Target: an in-plane stress of -0.9 GPa for NbAl5AgW2 (Fmm2), with a tolerance of 0.2 GPa. We vary the biaxial strain in the (100) plane and calculate each case with r2SCAN in GPAW. Any run has to use one of -1, -0.5, +0.5 and +1 %. Settings in between are not available.

At -1 % the result is -1.7 GPa. So far the result is too low. The physics helps here: more stretching needs more tensile stress. Following that, we run -0.5 % and obtain -0.9 GPa. That is inside the tolerance. No further runs are needed.